The aim is to find, among 12 crystals that contain tantalum, one with a density of states near the Fermi level of 0.605 states/eV per atom to within 0.020 states/eV per atom. Each candidate was calculated in turn with optB88-vdW in SIESTA 5.4.2. The geometries used here come from an earlier relaxation with PBE. For all candidates the mean atomic mass is already available:

| candidate | structure | mean atomic mass (u) |
|---|---|---|
| TaNbW2 | P2/m | 160.38 |
| Sr2TiTaO6 | P4/mmm | 50.01 |
| ZrTa3Si4 | Pmm2 | 93.30 |
| ScTaB4 | Pmmm | 44.86 |
| Ta2WSi6 | C222 | 79.36 |
| TaAuPb2O6 | Fm-3m | 88.83 |
| Ta2NbSi6 | C222 | 69.26 |
| HfTa3Si4 | Pmm2 | 104.21 |
| Ta2MoSi6 | C222 | 69.60 |
| LiZrTa | P6_3/mmc | 93.04 |
| TiTa2C3 | P-3m1 | 74.30 |
| Ta3NbSi4 | Pmm2 | 93.51 |

The choice is guided by earlier results for crystals that contain tantalum: in these, a higher mean atomic mass usually comes with a higher density of states near the Fermi level.

We began with TaAuPb2O6, which gives 0.264 states/eV per atom.

That is too low, so next is a crystal with a higher mean atomic mass: HfTa3Si4, at 104.21 u. It gives 0.445 states/eV per atom.

The value is too low, so the next candidate, TaNbW2, has a higher mean atomic mass (160.38 u). It yields 0.676 states/eV per atom.

The search ends without a match. Judging by the results so far and the rule that guided the search, the crystal sought should have a mean atomic mass between 104.21 u and 160.38 u, but none of the untried candidates falls within that range. The closest result was that of TaNbW2, at 0.676 states/eV per atom.